For GeS (rock salt) we seek the pressure that brings its mean nearest-neighbour distance to 2.589 Å, allowing a tolerance of 0.006 Å. The calculations are run with LDA in CP2K. We are restricted to the settings 0, 5, 10 and 15 GPa, since runs are possible at these and at no others.

The first run, at 0 GPa, gives 2.645 Å. Our value is too high at this stage. Since pressure usually brings the atoms closer together, the next setting to try is 5 GPa, and it gives 2.593 Å. The value is now close enough to 2.589 Å, and no further runs are needed.